**Which biaxial strain in the (001) plane gives the wanted Fermi velocity for VC (rock salt)**

I looked for the biaxial strain in the (001) plane at which VC (rock salt) has a Fermi velocity of 4.872 ×10⁵ m/s, within 0.010 ×10⁵ m/s. The runs used PBEsol in GPAW. We can only run it at -1.6, -0.8, 0, +0.8 and +1.6 %.

I started at 0 %. That gave 4.747 ×10⁵ m/s.

The value was too low. With one point I didn't know the direction, so I tried +0.8 %. That gave 4.675 ×10⁵ m/s.

A linear estimate from the last two runs puts the target near −1.39 %. I used −1.6 %, the closest setting available. The result was 4.874 ×10⁵ m/s.

This lies within the tolerance of the target. The search took three runs.

The table below lists every run in order.

\begin{tabular}{lr}
\hline
strain (\%) & mean Fermi velocity (×10⁵ m/s) \\
\hline
0 & 4.747 \\
0.8 & 4.675 \\
-1.6 & 4.874 \\
\hline
\end{tabular}